**Finding the biaxial strain in the (0001) plane that gives Mg2SiGeO6 (R3) its wanted minimum direct gap**

Which biaxial strain in the (0001) plane gives Mg2SiGeO6 (R3) a minimum direct gap of 5.242 eV, within 0.030 eV, is the question here, and calculations with PBE+D3(BJ) in CP2K settle it. All calculations start from structures that PBEsol had already relaxed. Runs are available at -3.6, -2.4, -1.2 and 0 % and at no other settings.

We begin at 0 % and obtain 4.839 eV. The initial run, at the extreme setting, undershoots. Since nothing lies further out, the search continues inward with −2.4 %, which returns 5.228 eV. This is within the tolerance of the target value, so the search ends.